**Finding the biaxial strain in the (001) plane that gives Ba2SrTi3O9 (Amm2) the required density**

The question is at which biaxial strain in the (001) plane the density of Ba2SrTi3O9 (Amm2) reaches 5.80 g/cm³, within 0.01 g/cm³. We answer it with PBEsol calculations in VASP 6.6.1. Only the settings -1.5, -1, -0.5 and 0 % can be used here, so any value in between has to be judged from these runs.

The first run, at -1.5 %, gives 5.93 g/cm³. At this point the result is too high. It is known that stretching a crystal usually lowers its density. Following that, the next run uses -0.5 %, and the value there is 5.85 g/cm³.

A straight line through the last two runs reaches the target at about +0.12 %. The nearest available setting is 0 %, which gives 5.81 g/cm³. This falls inside the tolerance, so no further runs are needed. In total the search took three runs.